## Identifying a crystal with a required formation energy among crystals of space group Pm

Which of 14 crystals of space group Pm has a formation energy of -1.522 eV/atom within 0.060 eV/atom? To answer this, candidates were calculated one after another using MACE-MPA-0 as implemented in MACE. The mean nearest-neighbour distance of each candidate, as known from earlier calculations, is listed in the table below.

```
candidate      mean nearest-neighbour distance (Å)
In3SbAsP                                     2.660
W2Mo2Si5Ge3                                  2.611
Cu2AgPd3Sn2                                  2.748
YSc4InN6                                     2.259
Mn2Rh2Pb3Sb                                  2.715
Si5Ge5Sn2                                    2.439
NiPd3Pt2SiGe2                                2.434
Mg2Zn3CdO6                                   2.145
Sb3As5Te6                                    2.842
Cu5AgSn2                                     2.662
Fe3Ni3AsP2                                   2.279
TaW5Mo2                                      2.735
Ni8Si7Ge                                     2.292
CoPd2PtGe4                                   2.449
```

The choice of the next candidate draws on earlier results for crystals of space group Pm, in which a larger mean nearest-neighbour distance was mostly accompanied by a higher formation energy. The calculation for Ni8Si7Ge, the first candidate, gives -0.483 eV/atom. Being above the target, this result points to a smaller mean nearest-neighbour distance. YSc4InN6, with 2.259 Å, was therefore calculated next and gives -1.526 eV/atom. Its value matches the target of -1.522 eV/atom within the tolerance, so this is the crystal being looked for.